### Dependence of the volume per atom of C (diamond) on biaxial strain in the (001) plane

This experiment determines, with AIREBO in LAMMPS, the biaxial strain in the (001) plane at which C (diamond) has a volume per atom within 0.020 Å³ of 5.458 Å³. Calculations can be carried out at the following settings only: -1.6, -0.8, 0, +0.8 and +1.6 %.

An initial run at +1.6 % returns 5.783 Å³. At this stage the result is too high, and stretching a crystal usually gives it more volume. Setting +0.8 % is therefore run next. It gives 5.704 Å³. The last two runs, joined by a straight line, place the target at about -1.69 %. At -1.6 %, the nearest setting available, the result is 5.468 Å³. With this result inside the tolerance, the search is concluded.